Locating a prescribed minimum optical phonon frequency within a set of crystals of space group Imm2

The search covers 15 crystals of space group Imm2. The target is a minimum optical phonon frequency of 40.7 cm⁻¹ with a tolerance of 4.0 cm⁻¹, and each candidate is calculated singly with PET-MAD-S 1.6 in UPET.

The starting point is the bulk modulus of each candidate, taken from earlier calculations. The table lists them.

| candidate | bulk modulus (GPa) |
|---|---|
| CuAuSn2 | 81.65 |
| AlGaBP3 | 101.24 |
| In5Sb4As | 45.33 |
| In3SbAsP | 53.95 |
| Al4GaAs2P3 | 73.53 |
| AlIn2AsN2 | 109.26 |
| Ti2NbCN2 | 259.04 |
| Hf2NbCN2 | 221.35 |
| Si7GeSn2 | 73.33 |
| HfTiW2Mo2 | 176.09 |
| Al5Sb2As3 | 59.65 |
| Ti2MoCN2 | 265.98 |
| Zr2SeS | 121.72 |
| Zr2NbCN2 | 225.90 |
| AlB2PN2 | 122.97 |

Earlier results for crystals of space group Imm2 show that a higher bulk modulus mostly goes with a higher minimum optical phonon frequency. This trend guides the choice of candidates. First, Hf2NbCN2 is examined. Its minimum optical phonon frequency is 118.0 cm⁻¹. The value exceeds the target, so the search moves to a lower bulk modulus. The next candidate, CuAuSn2, has 81.65 GPa. It yields 41.0 cm⁻¹. This crystal meets the target of 40.7 cm⁻¹ within the tolerance. Two runs were needed in total.